# Density of InAlSb2 (R3m) as a function of biaxial strain in the (0001) plane

The question addressed is at which biaxial strain in the (0001) plane the density of InAlSb2 (R3m) comes to 4.81 g/cm³, within 0.01 g/cm³. It is answered with MACE-MPA-0 calculations in MACE. No settings other than -0.75, 0, +0.75 and +1.5 % can be used for runs.

The initial calculation is performed at −0.75 % and yields 4.92 g/cm³. Because stretching a crystal usually lowers its density, and the value so far is too high, the search was moved to +0.75 %. A value of 4.81 g/cm³ was found. The target of 4.81 g/cm³ is thereby met within the tolerance. No further runs are needed.